## Search for the thickness of a film with (100) faces that gives WMo (Cmmm) a target mean nearest-neighbour distance

The question is at which thickness of a film with (100) faces the mean nearest-neighbour distance of WMo (Cmmm) reaches 2.6735 Å, within 0.0010 Å. Calculations with SevenNet-l3i5 in SevenNet 0.13.0 answer it. Only the settings 6.3, 7.8, 9.4 and 11 Å are available for runs.

Run 1: 11 Å. Result: 2.6948 Å. The first run used a setting at one end of the range. Its result was too high. Only settings on one side now remain. The next run uses 9.4 Å. It gives 2.6737 Å. The target of 2.6735 Å is met within the tolerance. The search stops here.